This search looks for the strain along [100] under uniaxial stress that brings the density of HfSnS4 (Cmmm) to 5.264 g/cm³, with a tolerance of 0.006 g/cm³, using PBEsol calculations run in VASP 6.6.1. The calculations are restricted to the following settings: -1.5, -0.75, 0, +0.75 and +1.5 %.

The initial setting is 0 %, and it gives 5.234 g/cm³. Because stretching a crystal usually lowers its density, a result that is too low tells us which side of the range to try next. We therefore choose −1.5 % and obtain 5.290 g/cm³. From a straight line through the latest two values, the target falls at roughly −0.80 %. Running the nearest setting, −0.75 %, gives 5.263 g/cm³. This is within the tolerance of the target, so the search ends here.